We determine the biaxial strain in the (110) plane at which AlW2 (P4_2/mnm) has a mean nearest-neighbour distance of 2.579 Å. The tolerance is 0.001 Å. Calculations use PET-OMat-S as implemented in UPET. Calculations are available only at -0.5, 0, +0.5 and +1 %.

Our first run uses +0.5 % and returns 2.577 Å. The result to date is too low. The next step follows from the fact that stretching a crystal usually moves its atoms apart. Setting +1 % gives 2.583 Å. Settings +0.5 % and +1 % are adjacent, and their results enclose the target of 2.579 Å. Neither is within the tolerance. The search therefore ends without a match. The nearest result is 2.577 Å, obtained with +0.5 %. Interpolation suggests about +0.67 %.